Calculations with PBE+D3(BJ) in SIESTA were used to find the biaxial strain in the (001) plane giving HgH4C4N2Cl2 (C2/m) a density of 3.417 g/cm³, within 0.006 g/cm³. No runs were possible between or beyond the listed settings, which were -1.6, -0.8, 0, +0.8 and +1.6 %.

A first run at 0 % gave 3.377 g/cm³.

With the value so far too low, the search moved to the side indicated by the physics, because stretching a crystal usually lowers its density. The run at -0.8 % gave 3.417 g/cm³. The result fell within the tolerance, and no further runs were needed.